The share of Cl replaced by Br that gives CuCl (zinc blende) a chosen mean nearest-neighbour distance

Calculations with PBEsol, run in VASP, were used to find the share of Cl replaced by Br that brings the mean nearest-neighbour distance of CuCl (zinc blende) to 2.42 Å, allowing a deviation of 0.01 Å. Calculations for this entry are available only at 0, 25, 50, 75 and 100 %.

The first run, at 0 %, gives 2.29 Å.

The opening run sat at the end of the available range and fell short of the target. Only one direction is left to try, so 50 % follows, with a result of 2.33 Å.

That moved toward the target without reaching it. Going further, to 100 %, gives 2.42 Å.

This meets the target of 2.42 Å within the tolerance, and the search is complete.